**Finding the biaxial strain in the (110) plane that gives ZnS (zinc blende) a chosen strain normal to the plane**

We searched for the biaxial strain in the (110) plane that gave ZnS (zinc blende) a strain normal to the plane of -0.7 %, within 0.2 %. The calculations used r2SCAN in VASP 6.6.1. The answer had to come from runs at -2, -1, +1 and +2 %. Those were the only settings allowed.

The first run was at -2 %. It gave 1.6 %. The current value was too high. The next step followed from the fact that a crystal that is stretched in a plane usually gets thinner across it. We chose -1 %. It gave 0.8 %. Fitting a straight line to the last two points gave about +0.9 %. At +1 %, the nearest available setting, the value was -0.7 %. The result was close enough to the target of -0.7 %. The search ended after three runs.